# On the pressure needed for a given volume per atom in Cs2O (R-3m)

Which pressure gives Cs2O (R-3m) a volume per atom of 25.7 Å³, within 0.4 Å³, is determined here by calculations with PBEsol in Quantum ESPRESSO 7.5. Runs could be performed at 0, 2, 4 and 6 GPa and at no other settings.

To begin with, a run at 0 GPa gives 33.5 Å³. The value so far was too high. Since pressure lowers the volume per atom, the next run moved to 4 GPa, which gave 26.8 Å³.

Although the last step moved in the right direction, it fell short, and a run further on at 6 GPa gives 25.5 Å³. The result falls within the tolerance, which concluded the search.

Below, each of the runs described in this section is listed in the order in which it was made.

| pressure (GPa) | volume per atom (Å³) |
|---|---|
| 0 | 33.5 |
| 4 | 26.8 |
| 6 | 25.5 |